The question now is at which biaxial strain in the (001) plane the volume per atom of AgBiO2 (Pmc2_1) reaches 16.34 Å³, to within 0.01 Å³. I answer it with PBE+D3 calculations in CP2K. Runs are possible at -2, -1, 0, +1 and +2 %, and at no other settings.

At -1 % I obtain 16.16 Å³.

Since the value is too low and stretching a crystal usually gives it more volume, I shift to +1 %. The result there is 16.30 Å³.

From a straight line through the two latest points I estimate about +1.6 %. So I run at +2 %, the nearest setting available, and find 16.34 Å³.

This is close enough to the target of 16.34 Å³, and the search ends after three runs.

For reference, here are all of these runs in the order I carried them out.

| strain (%) | volume per atom (Å³) |
|---|---|
| -1 | 16.16 |
| 1 | 16.30 |
| 2 | 16.34 |